In this part we want to find the pressure at which the minimum direct gap of RbYS2 (R-3m) reaches 4.029 eV, within 0.005 eV. To answer this we ran calculations with HSE06@PBE in GPAW 26.7.0. For the crystal structures we relied on a previous relaxation done with PBEsol. Only the settings 0, 0.5, 1 and 2 GPa were possible for the runs.

We started at 2 GPa and got 3.952 eV.

The value from the first run, at the extreme setting, was too low. With only one direction left to go, we moved on to 1 GPa. This run gave 4.005 eV.

The linear estimate from the last two runs is about 0.55 GPa. We used 0.5 GPa, the nearest available setting, which gives 4.031 eV.

That lies within the tolerance of the target, so no more runs are needed.